At which biaxial strain in its plane does the density of states near the Fermi level of ReWSe3S (single layer) reach 0.45 states/eV per atom, within 0.01 states/eV per atom? Calculations with PBEsol in FLEUR answer this. Calculations are available only at -1.5, 0, +1.5 and +3 %.

The first result, at 0 %, is 0.41 states/eV per atom.

This is too low, and one run does not show which way to go, so a second run follows at +1.5 %. It gives 0.45 states/eV per atom. The search therefore ends, since the result is within the tolerance.